### Setting the strain normal to the plane of Ge3Sn2 (R-3m) through the biaxial strain in the (0001) plane

I looked for the biaxial strain in the (0001) plane at which the strain normal to the plane of Ge3Sn2 (R-3m) reaches 0.34 %, within 0.07 %, by calculating it with PBE in CP2K 2026.2. Only -1.6, -0.8, +0.8 and +1.6 % can be used as settings.

The first run, at -1.6 %, gives 0.69 %. The value so far is too high. Since a crystal that is stretched in a plane usually gets thinner across it, I moved to -0.8 %, which gave 0.34 %. The value is within the tolerance, so the search was complete after two runs.